The aim of this part is to find the pressure at which the bulk modulus of NbC (rock salt) reaches 296 GPa, to within 2 GPa, using PET-OMAD-S calculations in UPET 0.3.1. Only the settings 0, 2, 4 and 6 GPa were available for the runs.

Starting at 0 GPa, the calculation returns 265 GPa. A value below the target was obtained in the first run, which used a setting at one end of the range. The search is therefore continued on the one remaining side, with 2 GPa. The result is 273 GPa. From a linear estimate based on the last two runs, the target should be reached at about 7.8 GPa. Running at the nearest available setting, 6 GPa, gives 296 GPa. This value is sufficiently close to the target, and so no further runs were needed.